Which of 11 crystals of space group P3m1 has a Fermi velocity of 6.8 ×10⁵ m/s within 0.2 ×10⁵ m/s? The Fermi velocity is calculated with PBEsol in VASP 6.6.1, one candidate at a time.

The mean atomic mass of each candidate is already known:

```
candidate	mean atomic mass (u)
CoIrMo2	110.76
MnFe2Co	56.39
CoCu	61.24
MnCrTeS	66.65
Hg2AsCl	127.89
FeMoBiP	97.94
MnFePd	72.40
CaGeP2	43.66
ZrWN	96.36
InBSbAs	80.58
CdNiO2	50.78
```

For crystals of space group P3m1, earlier results indicate that the Fermi velocity is mostly higher where the mean atomic mass is higher. This guides the choice.

We start with MnFe2Co, whose Fermi velocity comes out as 2.8 ×10⁵ m/s. Since the result is too low, we turn to a higher mean atomic mass and take CoIrMo2 (110.76 u). It gives 3.5 ×10⁵ m/s. The value falls short of the target, so Hg2AsCl, with a higher mean atomic mass of 127.89 u, comes next and gives 6.8 ×10⁵ m/s. This crystal matches the target of 6.8 ×10⁵ m/s within tolerance and is the one sought, found after three runs.